We look for a crystal among 11 crystals that contain tin whose effective electron mass is 0.33 mₑ, to within 0.02 mₑ. Candidates are calculated one by one with GLLB-SC in GPAW 26.7.0. All crystal structures were first relaxed with HSE06, and the calculations were then done on those structures. The table below lists the minimum direct gap of each candidate, taken from earlier calculations.

```
candidate                  minimum direct gap (eV)
Cd2SiSnP4 (I-4)                               2.17
Li8ZrSnO8 (Amm2)                              6.27
SnO2 (rutile)                                 3.27
Ca2SiSnP4 (I-4)                               2.97
SrSnO3 (cubic perovskite)                     4.31
Mg2SiSnAs4 (I-4)                              2.18
Li8SiSnO8 (Amm2)                              6.46
ZnSnP2 (I-42d)                                1.65
Li8SnPbO8 (Amm2)                              4.13
ZnSnO3 (R3c)                                  3.25
Si3Sn3N8 (C2)                                 2.98
```

The choice is guided by what earlier results show for crystals that contain tin: where the minimum direct gap is larger, the effective electron mass is mostly larger as well.

1. The search begins with Li8SiSnO8, and the result is 0.76 mₑ.
2. Since the result exceeds the target, the next choice is SrSnO3 (cubic perovskite), whose minimum direct gap of 4.31 eV is smaller. It yields 0.26 mₑ.
3. Too low. Moving to a larger minimum direct gap, the search takes Li8ZrSnO8, at 6.27 eV, which returns 0.76 mₑ.

The search ends here without a match. Judging by the results so far and the rule that guided the search, the crystal we are looking for should have a minimum direct gap between 4.31 eV and 6.27 eV, but none of the candidates not yet computed falls in that range. The closest result came from SrSnO3 (cubic perovskite), at 0.26 mₑ.